At which share of Te replaced by Se does the formation energy of Mg2Cd2HgTe5 (C2) come to -0.8570 eV/atom, within 0.0100 eV/atom? Calculations with r2SCAN, run in GPAW, are used to find out. Calculations are available only at 0, 40, 60, 80 and 100 %.

The search begins at 80 %, which gives -0.8763 eV/atom.

The result falls short of the target, and a second point is needed to see which way to go. At 40 % the value is -0.7682 eV/atom.

The target lies between the results at 40 % and 80 %, so the next run is at 60 %, between the two. It gives -0.8214 eV/atom.

Neither 60 % nor 80 % gives a result within the tolerance, although the target, -0.8570 eV/atom, lies between them. The closer of the pair is 80 %, at -0.8763 eV/atom. Interpolating linearly between them gives an estimate of about 73 %.